# Which share of S replaced by Te brings CuInS2 (I-42d) to the wanted formation energy?

We calculate the formation energy of CuInS2 (I-42d) with r2SCAN in VASP at several values of the share of S replaced by Te, and stop when it reaches -0.55 eV/atom within 0.01 eV/atom. We restrict the search to 0, 25, 50, 75 and 100 %, since the setup allows runs at these settings only.

We start at 75 % and get -0.42 eV/atom. This is too high, and one run does not show which way to go, so we make a second run at 25 %. It gives -0.55 eV/atom. This is within the tolerance, so the search ends.